Setting the band gap of Be3Cd3SeS5 (P3m1) by varying the strain along [0001] under uniaxial stress

We seek the strain along [0001] under uniaxial stress at which Be3Cd3SeS5 (P3m1) has a band gap of 2.51 eV. A deviation of 0.02 eV is accepted. The band gap is calculated with HSE06@PBE, using GPAW 26.7.0. Each structure had first been relaxed with a different method, r2SCAN. Calculations are available only at the following settings: -1, 0, +1 and +2 %.

A first calculation at 0 % yields 2.60 eV. This is too high. One run does not show which way to go. A second run is therefore made at -1 %. It gives 2.72 eV. A straight line through the last two runs reaches the target at about +0.8 %. The nearest available setting is +1 %. It gives 2.50 eV. That value falls within the tolerance, and the search stops here.

The runs described so far are gathered in the table below, in their original order.

```
strain (%)  band gap (eV)
0                    2.60
-1                   2.72
1                    2.50
```